Finding the biaxial strain in the (100) plane that gives Pb6Te2SeS3 (C2/m) a chosen mean nearest-neighbour distance

Here the biaxial strain in the (100) plane serves as the setting to be tuned. The goal is a mean nearest-neighbour distance of 3.066 Å for Pb6Te2SeS3 (C2/m), within 0.002 Å, as calculated with PBE in the unnamed code. Each calculation must use one of the settings -1, -0.5, 0, +0.5 and +1 %. Settings outside this list are not available.

A first calculation is made at 0 %. It yields 3.053 Å. The last result was too low. The correction follows from the fact that stretching a crystal usually moves its atoms apart. The next run was made at +0.5 %. This gave 3.059 Å.

Following a straight line through the two latest results, the target should lie near +1.08 %. The run is made at +1 % and yields 3.065 Å. The result meets the target of 3.066 Å within the tolerance. No further run is needed, and the search ends after three runs.